The question considered here is which pressure gives GaAlN2 (P-4m2) a volume per atom of 10.277 Å³, to within 0.040 Å³. It is answered with LDA calculations carried out in CP2K 2026.2. The set of settings at which calculations were possible is limited to 0, 4, 8, 12 and 16 GPa.

At 4 GPa, the initial run yields 10.483 Å³. The value obtained so far is too high. Since pressure lowers the volume per atom, the next run uses 12 GPa, which gives 10.128 Å³. A straight line through the preceding two runs meets the target at approximately 8.6 GPa. Since 8 GPa is the nearest setting available, the calculation is made there, giving 10.298 Å³. The target is thus reached within the tolerance, and the search ends here.